## Finding the pressure that gives SiSbAsO7 (P6_3) the effective hole mass I want

The question is at which pressure the effective hole mass of SiSbAsO7 (P6_3) reaches 1.782 mₑ, within 0.070 mₑ, and rev-vdW-DF2 calculations in CP2K are used to find it. The crystal structures were relaxed beforehand with PBE. Only 0, 5, 10 and 20 GPa are available as settings for the runs.

The first run, at 0 GPa, gives 2.864 mₑ. The first run used the setting at the very end of the range, and its result was too high, so the search continued with the settings on the only side left, beginning with 10 GPa. It gave 1.738 mₑ. That is within the tolerance of the target, so the search stops here. An interpolation between the calculated points places exactly 1.782 mₑ at about 9.61 GPa.